Using HSE06@PBE in GPAW, we calculate the band gap of 10 crystals that contain magnesium one by one until a value of 6.66 eV, within 0.10 eV, is found. The geometries entering these calculations come from an earlier relaxation with PBE. The known values of the mean atomic mass for all candidates are collected in the table below.

| candidate | structure | mean atomic mass (u) |
|---|---|---|
| MgBeTe4 | P2_1/c | 90.6 |
| MgZn2CdS4 | Pm | 49.5 |
| SrMg2Bi2 | P-3m1 | 110.8 |
| Mg4SiSnO8 | F-43m | 26.6 |
| Ba3Mg2HgB3O9F3 | R3 | 42.6 |
| Mg6ZnCdSe8 | C2/m | 59.7 |
| Mg3In2N4 | C2/c | 39.8 |
| Mg2PCl | R3m | 28.8 |
| Mg2CdO3 | I-4m2 | 34.8 |
| Li2MgC2O6 | R-3 | 14.4 |

The search is guided by a trend seen in earlier results for crystals that contain magnesium, namely that those with a higher mean atomic mass mostly have a smaller band gap.

The search opens with MgZn2CdS4, which gives 2.93 eV.

This is too low, so the next candidate should have a lower mean atomic mass. We take Li2MgC2O6, with a mean atomic mass of 14.4 u, and obtain 6.61 eV.

This is close enough to the target of 6.66 eV, so this is the crystal we set out to find.